## Finding the strain along [100] under uniaxial stress at which Si2GeSnO8 (Cmm2) reaches the wanted band gap

Using PBE in GPAW, I looked for the strain along [100] under uniaxial stress that brings the band gap of Si2GeSnO8 (Cmm2) to 2.171 eV, to within 0.009 eV. I should say that runs are possible at -3, -2, -1 and 0 % and at nothing in between.

The first run was at 0 %, with a result of 2.112 eV.
The first run was at one end of the available settings, and its result came out too low. That leaves only the settings on one side, so the next run used −1 %, which gives 2.172 eV.
This result is close enough to 2.171 eV, so no further runs are needed. The search took two runs in total.
An interpolation between the runs suggests that exactly 2.171 eV would be reached near −0.98 %.